The question here is the pressure at which WSe2 (R3m) attains a lattice parameter a of 3.260 Å, within 0.002 Å, and it is answered by calculations with GFN1-xTB in tblite. Runs could be performed at 0, 1, 2 and 3 GPa and at no other settings.

The first run, at 0 GPa, gives 3.285 Å. The value so far was too high. Since pressure usually shortens the lattice parameters, the next run moved to 2 GPa, which gave 3.261 Å. The result falls within the tolerance, which concluded the search.